At which biaxial strain in the (10-10) plane does Si9Ge5 (R3m) have a mean nearest-neighbour distance of 2.368 Å? A deviation of up to 0.001 Å is accepted. The search uses Tersoff calculations run in LAMMPS. Only the settings -1, -0.5, 0, +0.5 and +1 % are available for runs.

At +1 %, the first run gives 2.384 Å. The current value is too high. It is known that stretching a crystal usually moves its atoms apart. The next setting is chosen on that basis. The run uses +0.5 %. It gives 2.379 Å. By a straight line through the last two points, the target lies near -0.60 %. -0.5 % is the nearest setting available. It yields 2.368 Å. This lies within the tolerance. The search ends after three runs.